For MgAl2O4 (spinel), the strain along [110] under uniaxial stress is sought at which the band gap equals 5.399 eV to within 0.008 eV. The runs use LDA in VASP 6.6.1. Calculations can be done at -1, 0, +1 and +2 % and at no other setting.

The search begins at 0 %, with a result of 5.482 eV. With the value too high and the direction unknown after one run, the next run is at -1 %. It yields 5.484 eV. The direction of the last step was wrong. A run on the other side, at +1 %, gives 5.401 eV. This agrees with 5.399 eV to within the tolerance, and the search is complete.

All runs described in this section are collected in the following table in the order they were carried out.

| strain (%) | band gap (eV) |
|---|---|
| 0 | 5.482 |
| -1 | 5.484 |
| 1 | 5.401 |